Problem: at which biaxial strain in the (110) plane does the volume per atom of Sr2ZrSnO6 (P4/m) reach 13.65 Å³, within 0.02 Å³? We answer this with calculations using rigid-ion Morse in LAMMPS 22 Jul 2025. The allowed settings are -1, -0.5, 0, +0.5 and +1 %, and no others.

A first calculation at 0 % yields 13.77 Å³.

Physics helps here: stretching a crystal usually gives it more volume. The current value is too high. So we move to -0.5 %. Its result is 13.66 Å³.

This is within the tolerance. The search ends here.